The target is a mean nearest-neighbour distance of 2.511 Å for Ba3ZnP2O (P4/mmm), within 0.001 Å. We calculate with PBEsol in CP2K 2026.2 to locate the pressure that gives it. Runs are available at 0, 1.5, 3 and 4.5 GPa and at no other setting.

We start at 1.5 GPa and obtain 2.501 Å. The value so far is too low. Since pressure usually brings the atoms closer together, the search moves to 0 GPa, which gives 2.511 Å. That meets the target of 2.511 Å: 0 GPa gives 2.511 Å, and the search ends after two runs.